Which of 11 crystals of space group R-3 has a band gap of 5.554 eV, within 0.100 eV? The band gap is calculated for one candidate at a time, with PBE0@PBE in GPAW. The structures used here were obtained beforehand by relaxation with PBEsol. Known values of the mean atomic mass for the candidates are given in the following table.

| candidate | mean atomic mass (u) |
|---|---|
| LiBiF6 | 41.24 |
| RbSbF6 | 40.15 |
| Ba2SrWO6 | 64.21 |
| MgSnB2O6 | 26.06 |
| CsBrF6 | 40.85 |
| CdPtF6 | 52.68 |
| CsSbF6 | 46.08 |
| LiSbF6 | 30.34 |
| ZnSiO3 | 28.29 |
| LiAsF6 | 24.48 |
| Ba2TaBiO6 | 76.06 |

In the earlier results for crystals of space group R-3, the band gap was mostly smaller for crystals whose mean atomic mass is higher. This trend guided the order in which candidates were examined. For the first candidate, RbSbF6, a value of 8.275 eV is found. Since the value is too high, a candidate with a higher mean atomic mass is chosen. Ba2TaBiO6 (76.06 u) gives 4.368 eV. A straight line through the last two results puts the target at a mean atomic mass of about 65.16 u. Of the remaining candidates, Ba2SrWO6 comes closest (64.21 u), and it gives 5.488 eV. The target 5.554 eV is thereby met, so this crystal was taken as the one looked for.